Which of these 8 crystals of space group P-3m1 that contain sulfur reaches an elastic constant C33 of 66 GPa, to within 6 GPa? To find out, we run SevenNet-0 calculations in SevenNet, one crystal after another. Here is the mean nearest-neighbour distance for each candidate, as found in earlier calculations.

| candidate | mean nearest-neighbour distance (Å) |
|---|---|
| SnPb2S3 | 2.97 |
| Zn6SeSO4 | 2.26 |
| Hf2SN2 | 2.26 |
| Pb3SeS2 | 3.03 |
| Ce2ZrS6 | 2.73 |
| Sr2ZrHfS6 | 2.66 |
| Sr2ZrVS6 | 2.56 |
| Sr2ZrTiS6 | 2.59 |

The search draws on a trend seen in earlier results for crystals of space group P-3m1 that contain sulfur: a larger mean nearest-neighbour distance mostly comes with a lower elastic constant C33.

We start with Sr2ZrVS6, which gives 84 GPa.

That is too high, so we move to a crystal with a larger mean nearest-neighbour distance: Sr2ZrHfS6, at 2.66 Å. It gives 102 GPa.

The rule of thumb did not hold for Sr2ZrHfS6, whose result moved away from the target. So mean nearest-neighbour distance alone does not decide it. We need to come down, so we try Ce2ZrS6, whose mean nearest-neighbour distance of 2.73 Å is larger. The calculation gives 90 GPa.

Above target. Going to a larger mean nearest-neighbour distance, we calculate SnPb2S3 (2.97 Å) and get 65 GPa.

The result lies within the tolerance, which makes this crystal the answer.